### Biaxial strain in the (0001) plane needed for a given mean nearest-neighbour distance in Pt3Te4 (R-3m)

This search looks for the biaxial strain in the (0001) plane at which the mean nearest-neighbour distance of Pt3Te4 (R-3m) comes to 2.653 Å, to within 0.001 Å. LDA calculations, run in SIESTA 5.4.2. Runs are possible only at -0.8, 0, +0.8 and +1.6 %.

The first calculation, at 0 %, returns 2.646 Å. Current result: too low. Because stretching a crystal usually moves its atoms apart, +1.6 % is the setting to try next. The run gives 2.661 Å. The last two runs put the target at about +0.75 % on a straight line. The closest setting, +0.8 %, gives 2.653 Å. Close enough to the target of 2.653 Å. Search finished.

Below is each run from this entry, listed in the order it was made.

```
strain (%)  mean nearest-neighbour distance (Å)
0                                         2.646
1.6                                       2.661
0.8                                       2.653
```